At which strain along [1-100] under uniaxial stress does the band gap of AlP (wurtzite) reach 2.50 eV, within 0.01 eV? We answer this with HSE06@PBE calculations in GPAW. The crystal structures used here come from an earlier relaxation with PBE. Our calculations admit no settings other than 0, +1, +2 and +3 %.

The first run, at +3 %, gives 2.40 eV.

With the first run at the outermost setting and its value too low, all remaining settings lie on a single side. The calculation therefore continues with +2 %, which yields 2.50 eV.

This lies within the tolerance, and the search ends after two runs.